So we have 15 crystals with the Heusler structure to pick from. Target lattice parameter a: 7.32 Å, tolerance 0.05 Å. Calculations are MACE-MPA-0 in MACE, one crystal at a time. The table lists the mean atomic mass for each candidate. We have those numbers already.

| candidate | mean atomic mass (u) |
|---|---|
| CrCo2Si | 49.49 |
| TbInAu2 | 166.92 |
| Ga2AgAu | 111.07 |
| TiZn2Ni | 59.33 |
| ScZn2Ni | 58.60 |
| VAlNi2 | 48.83 |
| MnCd2Rh | 95.67 |
| NbAlOs2 | 125.09 |
| LiPd2Sn | 84.62 |
| LiAg2Sb | 86.11 |
| TiHgPt2 | 159.65 |
| AgAuPb2 | 179.81 |
| NiAu2Sn | 142.84 |
| VCo2Sn | 71.88 |
| LiMg2Ga | 31.32 |

We look at earlier results for crystals with the Heusler structure. Those with a higher mean atomic mass mostly show a larger lattice parameter a. So we choose with that in mind. First candidate: ScZn2Ni. Result: 6.20 Å. Too low. So next we want a higher mean atomic mass. That's TbInAu2, at 166.92 u. It gives 7.02 Å. That's below the target. We go for a higher mean atomic mass: AgAuPb2, with 179.81 u. Result: 7.33 Å. So this is the crystal we were looking for.